### Data on silicon-doped crystals: selection by substitution energy

Sought: a crystal among 10 silicon-doped crystals whose substitution energy is 11.1 eV, within 0.2 eV. The substitution energy is obtained with r2SCAN+D3(BJ) in the unnamed code, for one candidate at a time. For each candidate, the change in volume per atom had already been calculated. These values are collected in the table below.

\begin{tabular}{lrrr}
\hline
candidate & crystal structure & defect & change in volume (\%) \\
\hline
GaInAs2 & R3m & Si-doped, cell of 28 atoms & 0.40 \\
TiPBr & P3m1 & Si-doped, cell of 27 atoms & -0.45 \\
AlP & NiAs type & Si-doped, cell of 48 atoms & 0.55 \\
YN & rock salt & Si-doped, cell of 54 atoms & 2.27 \\
GeSe2 & I-42d & Si-doped, cell of 48 atoms & -0.31 \\
Ti8C5 & R-3m & Si-doped, cell of 26 atoms & 3.70 \\
AlGa3P4 & P-4m2 & Si-doped, cell of 32 atoms & 0.54 \\
SrTiO3 & I4/mcm & Si-doped, cell of 40 atoms & 5.14 \\
Sb2Te2Se & R-3m & Si-doped, cell of 35 atoms & -2.33 \\
ZnS & P6\_3mc & Si-doped, cell of 48 atoms & 0.54 \\
\hline
\end{tabular}

Among silicon-doped crystals, a larger change in volume per atom has mostly been found together with a higher substitution energy in earlier results, and the selection was guided accordingly.

The calculation for the first candidate, Si-doped YN, yields 6.6 eV. A crystal with a larger change in volume per atom is required, as the last value is too low. Si-doped SrTiO3, whose change in volume per atom is 5.14 %, yields 11.1 eV. The target of 11.1 eV is matched within the tolerance by this crystal, and the search was closed after two runs.